### Tuning the volume per atom of Co (fcc) through the share of Co replaced by Cu

The question here is which share of Co replaced by Cu brings the volume per atom of Co (fcc) to 11.17 Å³ within 0.06 Å³, and we address it with MACE-MPA-0 in MACE 0.3.16. Only the settings 0, 25, 50, 75 and 100 % were available for the calculations, and any answer must be drawn from them.

At 50 %, the initial run gives 11.46 Å³.
Since the value is too high and one point gives no direction, we try 100 % next, which yields 12.06 Å³.
The straight line through the two latest points crosses the target at about 26 %, and the nearest available setting, 25 %, yields 11.18 Å³.
This lies within the tolerance, so the search ends here.